This part of the report searches for the biaxial strain in the (10-10) plane that gives Al2GaSb3 (P3m1) a volume per atom of 30.953 Å³, within 0.070 Å³, based on calculations with PBE+SOC in the unnamed plane-wave code. Only the settings 0, +0.8, +1.6 and +2.4 % were available for the runs.

The first run, at 0 %, gives 30.097 Å³.

It is known that stretching a crystal usually gives it more volume. As the current value was too low, this pointed towards +0.8 %, and that run returned 30.434 Å³.

From a linear estimate based on the last two runs, the target should be reached at about +2.03 %. Running at the nearest available setting, +2.4 %, gives 31.131 Å³.

The target lies between the results at +0.8 % and +2.4 %, so the next run was made at +1.6 %, between the two, and it gives 30.778 Å³.

Neither +1.6 % nor +2.4 % meets the tolerance, although the target of 30.953 Å³ lies between their results and the two settings are neighbours. The closest result is 30.778 Å³, from +1.6 %. Drawing a straight line between both results gives about +2.00 % for the target.